This section determines the biaxial strain in the (100) plane for which MgZn2O3 (Cm) has a band gap of 1.92 eV, with a tolerance of 0.01 eV. The calculations were done with VASP at the r2SCAN level. Settings other than 0, +1.2, +2.4 and +3.6 % cannot be run.

The first run, at +3.6 %, gives 1.76 eV.

Because the first run was made at an end setting and gave a value below the target, the search can continue on one side only. The next run uses +1.2 % and gives 1.92 eV.

This is within the tolerance, and the search ends.